### Adjusting the biaxial strain in the (100) plane to obtain a chosen strain normal to the plane for Si3GeO8 (C2/m)

To find out at which biaxial strain in the (100) plane the strain normal to the plane of Si3GeO8 (C2/m) equals -1.10 % to within 0.10 %, a series of PBEsol calculations was run in VASP 6.6.1. Only the settings -1.5, -0.75, +0.75 and +1.5 % were available for the runs.

I started with a run at -1.5 %, which gives 1.52 %. Physics gives a clear hint here: a crystal that is stretched in a plane usually gets thinner across it. With the value too high, the next setting to try was +0.75 %, and it produced -0.71 %. Since the last change moved the value the right way but not far enough, I went further to +1.5 %, where the result is -1.39 %. Neither +0.75 % nor +1.5 % meets the tolerance, although the target of -1.10 % lies between their results and the two settings are neighbours. The closest result is -1.39 %, from +1.5 %. Drawing a straight line between both results gives about +1.18 % for the target.